Here the task is to tune the share of B replaced by Al until the lattice parameter a of NbB2 (P6/mmm) is 3.1698 Å, within 0.0070 Å. The runs are done with r2SCAN in the unnamed plane-wave code. The settings you can choose from are 0, 2.78, 6.25 and 12.5 %, and nothing in between can be run.

At 0 %, the first calculation gives 3.1024 Å. With 2.78 %, the next run gives 3.1308 Å. This is the only direction left, because the first run used the last setting at one end of the range and its value was too low. A linear estimate based on the last two runs points to about 6.6 %. We take the nearest available setting, 6.25 %, which gives 3.1683 Å. We are within the tolerance now, so the search stops here after three runs.